## Locating a wanted reflectance at 589 nm among crystals that contain tantalum

We look for the crystal among 9 crystals that contain tantalum whose reflectance at 589 nm is 21.8 %, within 2.0 %, and calculate the reflectance at 589 nm of one candidate at a time with PBEsol in VASP. Earlier calculations supply the band gap for all candidates, and the table below lists them.

<table>
<tr><th>candidate</th><th>band gap (eV)</th></tr>
<tr><td>Ta2Ni5Pd5 (Pmmm)</td><td>0.0</td></tr>
<tr><td>TaRuPb2O6 (P4/mmm)</td><td>0.0</td></tr>
<tr><td>Ba2TaAsO6 (Fm-3m)</td><td>2.2</td></tr>
<tr><td>Y2TaNbO8 (P2)</td><td>3.6</td></tr>
<tr><td>Ta2PdO6 (P4_2/mnm)</td><td>0.0</td></tr>
<tr><td>Ta3NbAl12 (Im-3m)</td><td>0.0</td></tr>
<tr><td>ScTaSn2O6 (Fm-3m)</td><td>1.8</td></tr>
<tr><td>TaNbRh6 (P4/mmm)</td><td>0.0</td></tr>
<tr><td>Sr2TaAlO6 (Fm-3m)</td><td>3.6</td></tr>
</table>

The choice follows a trend from earlier results for crystals that contain tantalum: those with a larger band gap mostly have a lower reflectance at 589 nm.

For the first candidate, Sr2TaAlO6, the calculation gives 14.9 %. That is too low, so the next candidate has a smaller band gap: Ba2TaAsO6, at 2.2 eV. It gives 22.2 %. This crystal is the one the search looks for, so the search ends.